The aim here is to identify, among 11 crystals that contain niobium, a crystal whose maximum zone-centre phonon frequency without LO shift equals 215 cm⁻¹ within 20 cm⁻¹. Candidates are calculated one after another with PET-MAD-S 1.6 in UPET 0.3.1. The candidates, together with their bulk moduli from earlier calculations, are listed below.

```
candidate	structure	bulk modulus (GPa)
TaNbRu2	P4/mmm	194.4
NbC	rock salt	213.1
TaNb2CN2	P-6m2	266.5
Nb2W3	C2/m	183.0
ZrTaNb2N4	P-6m2	241.4
Ta3Nb3Al2	Pmm2	149.1
HfNbGe2	P4/mmm	141.3
TiNbSi2	P4/mmm	129.3
HfNbSiC	R3m	166.8
TaNbSi2	P4/mmm	152.1
HfNbMo2N4	P2/m	277.5
```

Among crystals that contain niobium, a higher bulk modulus has in earlier results mostly gone together with a higher maximum zone-centre phonon frequency without LO shift. The search draws on this tendency.

The first calculation, for HfNbMo2N4, gives a maximum zone-centre phonon frequency without LO shift of 558 cm⁻¹. This result is too high, so a crystal with a lower bulk modulus is taken next: Nb2W3, with a bulk modulus of 183.0 GPa. It gives 209 cm⁻¹. With this value, the crystal meets the target of 215 cm⁻¹ and the search is complete after two runs.